**Tuning the pressure of CdTe (zinc blende) by volume per atom**

The question is which volume per atom gives CdTe (zinc blende) a pressure of 4.0 GPa, allowing a deviation of 0.5 GPa. I answer it with VASP 6.6.1, at the revPBE level. The available settings are limited to 31.634, 32.922, 34.135, 35.98, 37.479, 38.229 and 38.979 Å³. No other settings can be run.

At 38.229 Å³ the result is −0.5 GPa. Because a smaller volume means a higher pressure, a value that is too low tells me which side to search. I choose 37.479 Å³ and obtain 0.1 GPa. A linear estimate from the last two runs puts the target near 32.60 Å³. I run at 32.922 Å³, the closest available setting, and get 5.7 GPa. From the last two runs, a straight line points to about 34.31 Å³. At 34.135 Å³, the nearest available setting, the result is 3.8 GPa. This meets the target of 4.0 GPa within the tolerance, so no further run is needed.

For reference, here are all the runs described so far, in the order they were made.

```
volume per atom (Å³)  pressure (GPa)
38.229                          −0.5
37.479                           0.1
32.922                           5.7
34.135                           3.8
```